## How the biaxial strain in the (0001) plane sets the strain normal to the plane of La (P6_3/mmc)

We set out to find which biaxial strain in the (0001) plane gives La (P6_3/mmc) a strain normal to the plane of 0.223 %, within 0.050 %, by calculating with PBEsol in the unnamed code. The calculations can only be run at a fixed set of settings, however: -2, -1, +1 and +2 %.

We begin at +2 %, which yields −0.596 %. Because a crystal that is stretched in a plane usually gets thinner across it, a value that is too low points towards −1 %. Running that setting yields 0.225 %. The result is within the tolerance, so the search finishes after two runs.